Calculations with PBE in the unnamed plane-wave code were used to establish the strain along [11-20] under uniaxial stress at which ScAl2In3N6 (P31m) attained a volume per atom of 13.745 Å³, with a tolerance of 0.009 Å³. The grid of settings comprised -2.4, -1.6, -0.8 and 0 % only.

A first calculation was made at −1.6 % and gave 13.771 Å³.

Because stretching a crystal usually gives it more volume, and the result up to that point was too high, −2.4 % was chosen next. It gave 13.726 Å³. Although the target of 13.745 Å³ fell between the results of the adjacent settings −2.4 % and −1.6 %, neither was within the tolerance. The nearest result was 13.726 Å³, obtained with −2.4 %. Interpolating linearly gave an estimate of about −2.06 % for the target.